The question is which biaxial strain in the (11-20) plane gives Li2ZnCdF6 (R3) a mean nearest-neighbour distance of 2.0109 Å, allowing a deviation of 0.0005 Å. I answer it with SevenNet 0.13.0, at the SevenNet-l3i5 level. Only the settings -1.5, -1, -0.5 and 0 % are open to calculation.

A first calculation at -1 % yields 2.0044 Å.

With the value too low at this point, I use the fact that stretching a crystal usually moves its atoms apart. Accordingly I run -0.5 % next, which gives 2.0077 Å.

A linear estimate from the last two runs puts the target near -0.02 %. I run at 0 %, the closest available setting, and get 2.0109 Å.

This meets the target of 2.0109 Å within the tolerance, so no further run is needed.

All runs mentioned above appear in the following table in the order of their making.

```json
[
  {"strain (%)": -1, "mean nearest-neighbour distance (Å)": 2.0044},
  {"strain (%)": -0.5, "mean nearest-neighbour distance (Å)": 2.0077},
  {"strain (%)": 0, "mean nearest-neighbour distance (Å)": 2.0109}
]
```